# A target minimum direct gap among crystals of space group Imm2

Aim: among 11 crystals of space group Imm2, find one with a minimum direct gap of 1.8 eV, within 0.1 eV. Candidates are calculated one by one with PBE in GPAW. From earlier calculations, the candidates have the following values of formation energy.

```
candidate,formation energy (eV/atom)
Zn4CdSe4S,-0.706
Zn4CdTe4S,-0.511
NaLiC2,0.110
Zn4HgTe5,-0.406
SnPb4Te4Se,-0.398
MgCd2Se2S,-0.866
Al2Ga3As5,-0.400
B3PN2,-0.483
BaCaHf2O6,-3.280
ZrTi2SnO8,-2.729
Zr3Si3N8,-0.952
```

Earlier results for crystals of space group Imm2 show that those with a higher formation energy mostly have a smaller minimum direct gap. This guides the choice here, though the rule is drawn from crystals of space group Imm2 only.

For Zn4CdSe4S, the first candidate, the minimum direct gap is 1.1 eV. That is too low, so next comes a crystal with a lower formation energy: Zr3Si3N8, at −0.952 eV/atom. It gives 1.3 eV. Since the value is too low, ZrTi2SnO8 is chosen for its lower formation energy of −2.729 eV/atom. Its result is 1.8 eV. This is the crystal in question, and the search ends.